The aim is the biaxial strain in the (0001) plane giving ZnSe (wurtzite) a volume per atom of 22.907 Å³, within 0.060 Å³, found by PET-MAD-S 1.6 calculations in UPET. Results are available solely for 0, +1, +2 and +3 %.

A first calculation at 0 % yields 22.784 Å³. The value so far is too low. Since stretching a crystal usually gives it more volume, the next run uses +2 %, which gives 23.436 Å³. The target lies between the results at 0 % and +2 %, so +1 % is tried next, giving 23.105 Å³. The target of 22.907 Å³ lies between the results for the adjacent settings 0 % and +1 %, neither of which is within the tolerance. The search therefore ends without a match. The nearest result, 22.784 Å³, belongs to 0 %, and linear interpolation places the target at about +0.4 %.